The question is which biaxial strain in the (100) plane gives WMoSi4 (Cmmm) an in-plane stress of -20.09 GPa, to within 2.00 GPa. I answered it with PET-OMAD-S calculations in UPET. Runs are only available at -3, -1.5, +1.5 and +3 %.

A first run at -1.5 % gives -8.60 GPa.

Since more stretching needs more tensile stress and the value so far is too high, -3 % is the next setting to try. It gives -19.02 GPa. That is close enough, so the search stops after two runs.